Calculations with PBEsol in Quantum ESPRESSO are used to determine the biaxial strain in the (001) plane at which the volume per atom of Li5PS4Cl2 (Amm2) equals 18.27 Å³, within 0.02 Å³. The settings at which a calculation may be performed are restricted to -1, -0.5, 0, +0.5 and +1 %.

The search is begun at 0 %, where 18.04 Å³ is found. The next setting is fixed by the observation that stretching a crystal usually gives it more volume. As the present value is too low, the run is made at +1 %. It gives 18.27 Å³. The required value, 18.27 Å³, is reproduced within the tolerance, and the search is concluded.